**Matching a required elastic constant C11 within a set of crystals with the Heusler structure**

This search looked for a crystal among 14 crystals with the Heusler structure whose elastic constant C11 was 78.81 GPa to within 8.00 GPa. Each candidate was calculated separately with SevenNet-l3i5 in SevenNet 0.13.0. For each candidate, volume per atom was available from earlier calculations and is shown here.

| candidate | volume per atom (Å³) |
|---|---|
| MnNi2Sb | 13.9 |
| Co2PdGe | 12.8 |
| NaLi2Sb | 20.0 |
| ZnFe2Ru | 13.0 |
| VNi2Si | 11.6 |
| AlNiRu2 | 13.0 |
| Ni2CuSn | 13.3 |
| ZnAg2Ge | 17.8 |
| Ni2AuSn | 14.9 |
| Ni2WSn | 14.2 |
| Ni2AgSn | 14.9 |
| TaAlFe2 | 12.9 |
| MnPd2Sb | 16.9 |
| Co2ReGe | 12.6 |

In earlier results for crystals with the Heusler structure, a lower elastic constant C11 was mostly found where the volume per atom was larger. This trend guided the search.

1. The search began with ZnFe2Ru, whose elastic constant C11 came out as 153.48 GPa.
2. Being too high, the value called for a crystal with a larger volume per atom. Ni2AuSn, at 14.9 Å³, was chosen and gave 138.48 GPa.
3. The result was above the target, so the next candidate had a larger volume per atom. This was MnPd2Sb (16.9 Å³), which gave 103.96 GPa.
4. A straight line through the last two results put the target at a volume per atom of about 18.4 Å³. Of the remaining candidates, ZnAg2Ge came nearest, with 17.8 Å³, and it gave 71.16 GPa.

The search ended with ZnAg2Ge, which gave 71.16 GPa and met the target of 78.81 GPa.